## The share of Ti replaced by Cr needed for a target lattice parameter a in Ti8CN3 (C222)

This search looks for the share of Ti replaced by Cr at which the lattice parameter a of Ti8CN3 (C222) hits 5.910 Å to within 0.020 Å, using MACE-MPA-0 as implemented in MACE. The setup allows runs at 0, 12.5, 75 and 100 % and at nothing in between.

Our first setting is 75 %. It gives 5.536 Å. We are below the target and do not yet know which way to move. So the next run is at 0 %, which gives 5.915 Å.

That is within the tolerance, so the search ends here. If we interpolate between the runs, the setting for exactly 5.910 Å comes out near 1.0 %.